Sought is the one among 12 point defects in crystals that contain arsenic whose change in volume per atom equals -2.6 % within 0.2 %. Each candidate is calculated in turn with GFN1-xTB using tblite.

From earlier calculations, the distance to the site's neighbours of every candidate is already known, as listed below.

| candidate | crystal structure | defect | mean distance to neighbours (Å) |
|---|---|---|---|
| AlGa2As3 | Cm | Ge-doped, cell of 24 atoms | 2.624 |
| Al7As5P2 | R3m | Be-doped, cell of 42 atoms | 2.301 |
| AlIn4As3P2 | R3m | 25% Cd | 2.649 |
| InAs | Imm2 | Zn-doped, +2.25% biaxial strain in the (110) plane, cell of 32 atoms | 2.602 |
| Ga5InAs6 | P3m1 | Zn-doped, cell of 48 atoms | 2.506 |
| In4AsP3 | P-43m | N-doped, cell of 32 atoms | 2.306 |
| Al2InAsP2 | P3m1 | Mg-doped, cell of 24 atoms | 2.483 |
| Al2Ga2BiAs3 | Pm | P-doped, cell of 32 atoms | 2.506 |
| Ga6BiAs5 | Cm | Si-doped, cell of 36 atoms | 2.390 |
| AlGa2As2P | Pm | Be-doped, cell of 24 atoms | 2.333 |
| Ga5As2P3 | R3m | Pb-doped, cell of 30 atoms | 2.773 |
| Al3Ga4As7 | Cm | Se-doped, cell of 28 atoms | 2.493 |

Guiding the choice is a trend seen in earlier results for point defects in crystals that contain arsenic: a larger distance to the site's neighbours mostly goes with a larger change in volume per atom.

A first calculation, for AlIn4As3P2 with 25% Cd, yields a change in volume per atom of 0.8 %. Since the result is too high, the next candidate has a smaller distance to the site's neighbours. Si-doped Ga6BiAs5, with 2.390 Å, gives 0.0 %. Too high. Moving to a smaller distance to the site's neighbours, the next choice is N-doped In4AsP3 (2.306 Å), which yields -2.9 %. Since the result is too low, the next candidate has a larger distance to the site's neighbours. Be-doped AlGa2As2P, with 2.333 Å, gives -2.6 %. That is close enough to -2.6 %, so the search stops after four runs.